## Target electron affinity: candidates among films with (11-20) faces

The task is to find an electron affinity of 1.92 eV, within 0.09 eV, among 10 films with (11-20) faces. Candidates are calculated one at a time using HSE06@PBE in GPAW 26.7.0. Structures used here come from earlier relaxations with PBEsol. Earlier calculations give the band gap of each candidate:

```
candidate	crystal structure	film	band gap (eV)
KNaF2(11-20)	R-3m	3.5 Å	6.95
MgZnCd2S4(11-20)	P3m1	10.0 Å	3.12
NaBiS2(11-20)	R-3m	4.0 Å	3.06
NaLiCl2(11-20)	R-3m	9.4 Å	5.92
Ga3AlN4(11-20)	P3m1	6.3 Å	3.31
Mg2AsI(11-20)	R3m	6.6 Å	2.09
MgO(11-20)	P6_3/mmc	10.5 Å	4.63
ZnCd2Te2S(11-20)	P3m1	8.6 Å	2.26
AlGaInN3(11-20)	P3m1	8.1 Å	2.03
Y2AlInN4(11-20)	P3m1	5.4 Å	1.91
```

The choice is guided by earlier results for films with (11-20) faces: where the band gap is larger, the electron affinity is mostly smaller.

First, NaLiCl2(11-20): the result is 1.45 eV. To raise the value, the next candidate has a smaller band gap. This is MgO(11-20) at 4.63 eV, giving 1.93 eV. This is within the tolerance, so this crystal is the one sought.